Using GPAW with LDA, several runs were made to find the share of Al replaced by Sn at which AlP (wurtzite) has a distance to the site's neighbours of 2.4315 Å, allowing a difference of 0.0300 Å. Calculations can only be carried out at the following settings: 0, 5.56, 12.5 and 25 %.

The first run, at 0 %, gives 2.3543 Å.

Since the first result was too low and it came from the setting at the very end of the range, the search had to move in the only direction left. This led to 5.56 %, which gave 2.5258 Å. Between 0 % and 5.56 % there are no further settings to try, and the target of 2.4315 Å lies between their results without either being within the tolerance. The closest result is 2.3543 Å, obtained with 0 %. A straight line between the two points crosses the target at about 2.5 %.